CHGNet 0.3.0 calculations in the chgnet package locate the share of O replaced by N that gives SiGeO4 (C2) a lattice parameter b of 7.939 Å, within 0.002 Å. The available runs cover 0, 4.17, 6.25 and 12.5 % and no settings in between.

The first run, at 6.25 %, gives 7.936 Å. That lies below the target. One run cannot show which way to move, so the next run goes to 4.17 % and gives 7.940 Å.

The result lies within the tolerance, which ends the search after two runs. Interpolating the results gives about 4.69 % for exactly 7.939 Å.